r2SCAN calculations in VASP are run one candidate at a time to find which of 17 crystals of three elements has a formation energy of -2.486 eV/atom, within 0.100 eV/atom.

The table below lists the mean nearest-neighbour distance of each candidate, taken from earlier calculations.

| candidate | mean nearest-neighbour distance (Å) |
|---|---|
| TiWO5 (Pmn2_1) | 1.8099 |
| GaIn2Se3 (Immm) | 2.8391 |
| Li6NCl3 (P-3m1) | 2.2552 |
| Si4PbC5 (Cm) | 1.9117 |
| InAuSb (Amm2) | 2.8474 |
| AlIn4P5 (R3m) | 2.4932 |
| KAuS (Cmcm) | 2.6170 |
| ScPt3B (Pm-3m) | 2.2914 |
| LiBiO3 (R3c) | 2.0256 |
| Si3CO8 (P3) | 1.5091 |
| Ga5GeSn2 (P3m1) | 2.6144 |
| ZrHfO4 (Pban) | 2.0498 |
| ZrNF (half-Heusler) | 2.2434 |
| ZnAl2S4 (I-4) | 2.2690 |
| Al2Ni5Pd (I4/mmm) | 2.5317 |
| Al7As5P2 (R3m) | 2.4175 |
| TaO2F (P4/mmm) | 1.9568 |

Earlier results for crystals of three elements show that those with a larger mean nearest-neighbour distance mostly have a higher formation energy, and this guides the choice.

Starting with Al7As5P2, the formation energy comes out as -0.659 eV/atom.

Too high. Next comes Si4PbC5, whose mean nearest-neighbour distance is smaller at 1.9117 Å, and it gives 0.076 eV/atom.

With Si4PbC5, the result moved away from the target, against expectation from mean nearest-neighbour distance. Other factors play a part, and the search goes on. Si3CO8 follows, as its mean nearest-neighbour distance of 1.5091 Å is smaller and the last result was too high. The result is -2.452 eV/atom.

That value lies within the tolerance, and the search among crystals ends here after three runs.